For Y2Sc2In3N7 (Imm2), the aim is to locate the share of In replaced by Ga at which the lattice parameter c equals 22.83 Å within 0.05 Å. The runs below were done with PBEsol in VASP 6.6.1. For this question the available runs cover 0, 33.3, 66.7 and 100 % only.

Starting at 33.3 %, the calculation gives 22.55 Å. The value lies below the target. With only one point it is unclear in which direction to move, so the next run is at 0 %. It gives 22.82 Å. The result lies within the allowed deviation from the target, so the search ends after two runs.